At which biaxial strain in the (001) plane does the density of HfWO4 (Cmmm) reach 9.86 g/cm³, within 0.02 g/cm³? We answer this with PBE calculations in Quantum ESPRESSO. The choice is limited to -2.4, -1.2, 0, +1.2 and +2.4 %, the only settings at which runs can be made.

The search begins at +1.2 %, which gives 9.57 g/cm³. Because stretching a crystal usually lowers its density, a value that is too low points to -1.2 %. That run gives 9.77 g/cm³. From the last two runs, a linear estimate puts the target at about -2.3 %. At -2.4 %, the nearest available setting, the result is 9.87 g/cm³. The result is within the tolerance, so no more runs are needed. The search took three runs.